The task: find, among 12 crystals of space group Pmn2_1, a crystal whose Debye temperature comes within 10 K of 196 K. UPET 0.3.1 computes one candidate after the other with PET-OMat-S.

The table below shows the mean nearest-neighbour distance of every candidate, taken from earlier calculations.

| candidate | mean nearest-neighbour distance (Å) |
|---|---|
| InPd2Sb | 2.7159 |
| TiNbO4 | 1.9914 |
| ZrPdSi2 | 2.5892 |
| TaNiSi2 | 2.4637 |
| TiWN | 2.0838 |
| CoPdGe2 | 2.4176 |
| GaAlAs2 | 2.4818 |
| NiPdGe2 | 2.4406 |
| CoNiB2 | 1.9650 |
| Al2SbAs | 2.5321 |
| BaCaH4 | 2.4065 |
| FeMoAs2 | 2.4526 |

Earlier data on crystals of space group Pmn2_1 suggest that the mean nearest-neighbour distance and the Debye temperature move apart: a larger mean nearest-neighbour distance mostly comes with a lower Debye temperature. The choice of candidates follows this. CoNiB2 goes first, with a Debye temperature of 682 K. Too high. We turn to InPd2Sb, whose mean nearest-neighbour distance is larger at 2.7159 Å, and obtain 199 K. That matches the target of 196 K, and the search ends after two runs.